The aim is to find the thickness of a film with (110) faces at which the net spin moment per atom of FePt (P4/mmm) reaches 1.78 μB, within 0.01 μB. This is determined by calculations with PBE in VASP 6.6.1. The crystal structures had been relaxed beforehand with PBEsol. Runs can be performed at 3.8, 5.7, 7.6 and 9.5 Å, and at no other setting.

The first run, at 5.7 Å, gives 1.74 μB.
This is below the target, and a single run does not show which way to go, so a second run is made at 3.8 Å. It gives 1.78 μB.
This lies within the tolerance of the target value, and the search ends here.